## Selecting among single layers by electron affinity

Which of 12 single layers has an electron affinity of 3.74 eV, within 0.06 eV? To answer this, the candidates are calculated one at a time with SCAN in GPAW 26.7.0.

The following table collects known values. It lists the mean nearest-neighbour distance of each candidate, as found in earlier calculations.

```
candidate  mean nearest-neighbour distance (Å)
ZnAl2Se4                                 2.390
ZnAl2S4                                  2.254
GaS                                      2.343
InCuTe2                                  2.776
GaSe                                     2.449
PtS2                                     2.376
AlS                                      2.313
GaTe                                     2.545
InCuSe2                                  2.603
HfSe2                                    2.664
SnSe2                                    2.712
InSe                                     2.642
```

Earlier results for single layers show that those with a larger mean nearest-neighbour distance mostly have a larger electron affinity. This guides the choice.

The first candidate is InCuTe2. Its electron affinity comes out as 3.86 eV. The result is too high. The next candidate is SnSe2, with a smaller mean nearest-neighbour distance of 2.712 Å. It gives 5.24 eV. Against the rule of thumb, SnSe2 moved the result away from the target. So the mean nearest-neighbour distance is only a rough guide. The search goes on. The next candidate, ZnAl2S4, has a smaller mean nearest-neighbour distance of 2.254 Å, chosen because the last result was too high. Its result is 3.35 eV. A straight line through the last two results puts the target at a mean nearest-neighbour distance of about 2.349 Å. Of the candidates left, GaS comes nearest, at 2.343 Å. It gives 3.61 eV. By a linear estimate, the target needs a mean nearest-neighbour distance of about 2.388 Å. Among the remaining crystals, ZnAl2Se4 is closest (2.390 Å). It gives 3.34 eV. The value for ZnAl2Se4 does not follow the rule of thumb. It moved away from the target. Other factors besides the mean nearest-neighbour distance matter. The search continues. Since the value fell short of the target, the next candidate had a larger mean nearest-neighbour distance. This was GaTe (2.545 Å), which gave 3.73 eV. The value is close enough to 3.74 eV. This crystal is therefore the answer.